This search goes through 9 crystals that contain gallium to find one whose effective electron mass is 0.148 mₑ, within 0.007 mₑ. Candidates are run one at a time with TASK in VASP 6.6.1. The geometries used here come from an earlier relaxation with r2SCAN.

The following table gives the minimum direct gap for each candidate, as obtained in earlier calculations.

```
candidate    structure  minimum direct gap (eV)
AlGa5As2P4        P3m1                     1.76
AlGaAg2O4        P-3m1                     3.26
Ga2Se2S           Imm2                     2.72
GaB2P3            P3m1                     1.82
GaIn2SbAs2       I-4m2                     0.33
AlGa4In3N8          Pm                     1.73
AlGa3Sb2As2       Cmm2                     1.00
GaBAsP            Pmm2                     0.93
GaB2SbAs2         P3m1                     0.72
```

Among crystals that contain gallium, a larger minimum direct gap has mostly gone with a larger effective electron mass in earlier results, and the search uses this to choose the next candidate. For the first candidate, AlGaAg2O4, the calculation gives 0.456 mₑ. That is too high, so the next candidate has a smaller minimum direct gap: GaBAsP, with 0.93 eV. It gives 0.253 mₑ. Since the value is too high, we pick GaIn2SbAs2, whose minimum direct gap is smaller at 0.33 eV. The calculation gives 0.026 mₑ. A linear estimate based on the last two results points to a minimum direct gap of about 0.65 eV. The nearest candidate still available is GaB2SbAs2, with 0.72 eV. It gives 0.152 mₑ. Since this matches 0.148 mₑ within the tolerance, the search ends with this crystal.